In this example we search for a value of the pressure. At that value, the density of Sc5In2N7 (I4/mmm) should be 5.715 g/cm³, give or take 0.010 g/cm³. We use PET-OMat-S in UPET for every run. Only the following settings can be chosen for a run: 0, 3, 6 and 9 GPa.

We begin at 0 GPa. The first run gives 5.467 g/cm³.
The current value is too low. Here the physics helps, since pressure raises the density. The next setting is therefore 3 GPa. It gives 5.555 g/cm³.
A straight line through the two latest points crosses the target at roughly 8.5 GPa. So we go to 9 GPa, the nearest setting. This gives 5.718 g/cm³.
We have hit the target within the tolerance. The search is over.